In this exercise, the share of Ga replaced by In is varied until the lattice parameter a of GaAl3N4 (P3m1) lies within 0.004 Å of 3.182 Å. The lattice parameter a is calculated with PET-MAD-S 1.6 in UPET. You may choose from 0, 33.3, 66.7 and 100 %, and no other settings are possible.

We start at 33.3 % and obtain 3.156 Å. This is too low, and a single run does not show which way to go, so a second run is made at 100 %. It gives 3.208 Å. A straight line through the last two runs reaches the target at about 67 %. The nearest available setting is 66.7 %, which gives 3.184 Å. Since this is within the tolerance, no further runs are needed. In total the search took three runs.